To locate the biaxial strain in the (110) plane giving a strain normal to the plane of 0.611 % (within 0.100 %) for NbP (I4_1md), a series of AM05 calculations was run in Quantum ESPRESSO. The grid of settings comprised -3, -1.5, +1.5 and +3 % only.

The first run, at +1.5 %, gave -0.618 %.

The value obtained so far was too low. Since a crystal that is stretched in a plane usually gets thinner across it, the next run used -1.5 %, which gave 0.634 %.

The result met the target of 0.611 % within the tolerance, so no further runs were made.